**Adjusting biaxial strain in the (0001) plane to reach a chosen band gap in CdZnS2 (P3m1)**

Calculations with PBE0@PBE in GPAW were used to find the biaxial strain in the (0001) plane that brought the band gap of CdZnS2 (P3m1) to 3.102 eV, within 0.006 eV. The crystal structures had been relaxed with PBEsol before these calculations. Settings available for the runs: -2, -1, 0, +1 and +2 %. Nothing in between could be run.

The series began at 0 %, with a result of 3.136 eV. Since the value was too high and one run gave no direction, the next run was placed at -2 %. Result: 3.050 eV. Fitting a straight line to the last two runs gave about -0.8 %. The closest setting on hand, -1 %, was run next and gave 3.101 eV. At -1 % the value was 3.101 eV, close enough to 3.102 eV. The search ended after three runs.